Choosing the biaxial strain in the (0001) plane that gives AlN (wurtzite) a wanted mean nearest-neighbour distance

The task is to find the biaxial strain in the (0001) plane that gives AlN (wurtzite) a mean nearest-neighbour distance of 1.9045 Å. The result may differ from the target by 0.0006 Å. Each run uses r2SCAN in the unnamed plane-wave code. The only settings that can be computed are 0, +1, +2 and +3 %.

The first run is at 0 %. It gives 1.8880 Å. The current value is too low. From physics, stretching a crystal usually moves its atoms apart. The search therefore moves to +2 %. This run gives 1.9048 Å. That meets the target of 1.9045 Å. No further runs are needed.